The aim is to find the pressure that brings the minimum direct gap of ZnTe (wurtzite) to 1.38 eV with a tolerance of 0.03 eV. Calculations are carried out at the PBEsol level in VASP. The search is restricted to the discrete settings 0, 2, 4 and 6 GPa.

The search begins at 0 GPa, where the value is 1.27 eV. The starting setting lay at the end of the available range and produced a value that was too low. Only settings on one side are thus admissible, and 2 GPa, tested next, gives 1.44 eV. No admissible setting is found: 0 GPa and 2 GPa are neighbouring settings whose results bracket 1.38 eV, but neither lies within the tolerance. The nearest result, 1.44 eV, is obtained with 2 GPa, and a straight line between the two results reaches the target at about 1.3 GPa.